The question was at which pressure the mean nearest-neighbour distance of TaPbTe3 (P6_3/mmc) comes to 2.900 Å, within 0.002 Å. We answered it with PBEsol calculations in VASP. The calculations are limited to 0, 1, 2 and 3 GPa.

The first run, at 0 GPa, gave 2.932 Å. So far the result is too high. It is known that pressure usually brings the atoms closer together. The search therefore moves to 2 GPa. There the value is 2.910 Å.

A straight line through the last two runs reaches the target at about 2.9 GPa. The nearest available setting is 3 GPa, which gave 2.900 Å. This meets the tolerance. In total, the search required three runs.